Searching crystals that contain caesium for a given minimum direct gap

Here the question is which of 10 crystals that contain caesium has a minimum direct gap of 1.01 eV, within 0.10 eV. To answer it, I calculate the minimum direct gap with PBE in Quantum ESPRESSO, one crystal at a time. As a guide, here is the known mean atomic mass of each candidate.

```
candidate          structure  mean atomic mass (u)
Cs2SnPbI6               P4/m                135.31
Cs2BiSbO4                 C2                 82.57
Cs2Au2Br5F              Fmm2                107.83
Cs4BaBr6                R-3c                104.40
CsMgF3      cubic perovskite                 42.84
Cs3NiF5               P4/mbm                 61.38
CsRbH2                P4/mmm                 55.10
Cs2GaAgF6              Fm-3m                 55.74
CsScWMoO8               P3m1                 48.80
CsRbHfCl6              F-43m                 67.73
```

I choose the next candidate using a trend from earlier results: in crystals that contain caesium, a higher mean atomic mass mostly comes with a smaller minimum direct gap.

I start with CsRbH2, whose minimum direct gap comes out as 2.18 eV.

The result lies above the target. Next I take CsRbHfCl6, with a higher mean atomic mass of 67.73 u, and obtain 4.23 eV.

With CsRbHfCl6 the value moved the wrong way, which shows that the mean atomic mass is not the only thing that matters. The search goes on. Since the value is too high, I choose a crystal with a higher mean atomic mass, namely Cs2SnPbI6 at 135.31 u. Its result is 1.05 eV.

That matches the target of 1.01 eV, and I stop after three runs.